# Which of the films with (11-20) faces that contain selenium has the wanted ionisation energy

Calculations with LDA in VASP are used to search 11 films with (11-20) faces that contain selenium. The target is an ionisation energy of 4.9 eV, with a tolerance of 0.1 eV. One candidate is calculated at a time. The table below gives the band gap of each candidate, taken from earlier calculations.

| candidate | crystal structure | film | band gap (eV) |
|---|---|---|---|
| Zn5Se2S3(11-20) | R3m | 3.8 Å | 2.72 |
| TlBiTeSe(11-20) | R3m | 4.3 Å | 1.09 |
| Ge2SnTe2Se(11-20) | P3m1 | 8.3 Å | 0.53 |
| Zn5TeSe4(11-20) | R3m | 4.0 Å | 2.35 |
| Cd2TeSe(11-20) | P3m1 | 8.8 Å | 1.48 |
| MgSnSeS(11-20) | R3m | 3.9 Å | 2.20 |
| CdHgSeS(11-20) | P3m1 | 8.4 Å | 1.20 |
| Zn2TeSe(11-20) | P3m1 | 8.2 Å | 1.93 |
| ZnCdSe2(11-20) | R3m | 8.1 Å | 1.54 |
| ZnCdTeSe(11-20) | R3m | 10.5 Å | 1.19 |
| Hg2TeSe(11-20) | P3m1 | 8.9 Å | 0.72 |

Among films with (11-20) faces that contain selenium, a larger band gap mostly goes with a higher ionisation energy. We use this to guide the search.

1. First, ZnCdSe2(11-20) is calculated. Its ionisation energy is 5.9 eV.
2. Too high. We move to a smaller band gap and select Ge2SnTe2Se(11-20), with 0.53 eV. There the value is 4.8 eV.

The search is complete after two runs. This is the crystal sought.